Using the strain along [100] under uniaxial stress to reach a target mean nearest-neighbour distance for NiPd4Pt3Si8 (Pm)

Using LDA in VASP, we will search for the strain along [100] under uniaxial stress at which the mean nearest-neighbour distance of NiPd4Pt3Si8 (Pm) comes to 2.375 Å, allowing a deviation of 0.001 Å. Keep in mind that runs can only be done at the following settings: -3, -1.5, 0, +1.5 and +3 %.

Our first try is at 0 %, and it gives 2.386 Å.

So far the value is too high. Since stretching a crystal usually moves its atoms apart, the next setting should lie on the side this points to, so we try -1.5 %. It gives 2.380 Å.

Using a straight line through the two latest results, the estimate is about -2.7 %. The closest setting we can use is -3 %, and it yields 2.375 Å.

We are now within the tolerance, which ends the search after three runs.